# Finding the biaxial strain in the (001) plane that gives CuSnO2 (P4mm) a chosen mean nearest-neighbour distance

We want the biaxial strain in the (001) plane at which CuSnO2 (P4mm) has a mean nearest-neighbour distance of 2.07 Å, within 0.01 Å. To find it, runs are made with rev-vdW-DF2 in VASP. The choice of settings is limited to -1.5, 0, +1.5 and +3 %, and no further values can be calculated.

A first calculation at +1.5 % yields 2.05 Å. So far the result is too low. Given that stretching a crystal usually moves its atoms apart, the setting on the side indicated is +3 %, and it yields 2.07 Å. With 2.07 Å at +3 %, the result is close enough to 2.07 Å, and the search ends after two runs.